Looking for a target electron affinity among films with (001) faces

So we have 11 films with (001) faces to pick from. Target electron affinity: 1.66 eV, tolerance 0.10 eV. Calculations are r2SCAN in VASP, one crystal at a time.

Here is what earlier calculations give for the band gap of each candidate.

\begin{tabular}{lrrr}
\hline
candidate & crystal structure & film & band gap (eV) \\
\hline
YN(001) & rock salt & 7.3 Å & 0.77 \\
SiGe2(001) & C2/c & 9.7 Å, H-capped & 1.23 \\
LaNbO4(001) & I4\_1/a & 11.7 Å & 4.38 \\
SnSe(001) & rock salt & 15.0 Å & 0.24 \\
HfTiO4(001) & C2/m & 19.4 Å & 3.58 \\
SiO2(001) & rutile & 6.7 Å & 3.21 \\
MgGeO2(001) & Pnma & 5.0 Å & 3.34 \\
NaF(001) & rock salt & 11.4 Å & 6.66 \\
AlN(001) & rock salt & 6.1 Å & 3.75 \\
MgF2(001) & Pa-3 & 4.9 Å & 6.75 \\
NaMgF3(001) & Pnma & 5.4 Å & 6.53 \\
\hline
\end{tabular}

Earlier results on films with (001) faces tell us something. Band gaps and electron affinities mostly move in opposite directions there. A larger band gap points to a smaller electron affinity. That guides the search.

1. The first run is HfTiO4(001), and it gives 3.42 eV.
2. That's above the target. We go for a larger band gap: NaF(001), with 6.66 eV. Result: 0.53 eV.
3. That's below the target. We go for a smaller band gap: LaNbO4(001), with 4.38 eV. Result: 2.78 eV.
4. The value is too high, so we move to a larger band gap. We take NaMgF3(001) (6.53 eV) and get 1.64 eV.

That matches 1.66 eV. This is the one. It took four runs.